For PbTiO3 (cubic perovskite), we look for the pressure at which the lattice parameter a comes to 3.913 Å, allowing 0.004 Å either way. We use RPBE in GPAW 26.7.0 for each calculation. Only the settings 0, 3, 6 and 12 GPa can be used for the runs, so we have to pick from this list.

The first run, at 0 GPa, gives 4.002 Å.

The value so far is too high. Since pressure usually shortens the lattice parameters, the next run uses 3 GPa, and it gives 3.978 Å.

If we draw a straight line through the last two results, it hits the target at about 11.1 GPa. We run the nearest available setting, 12 GPa, and get 3.916 Å.

This result is within the tolerance, and we are done after three runs.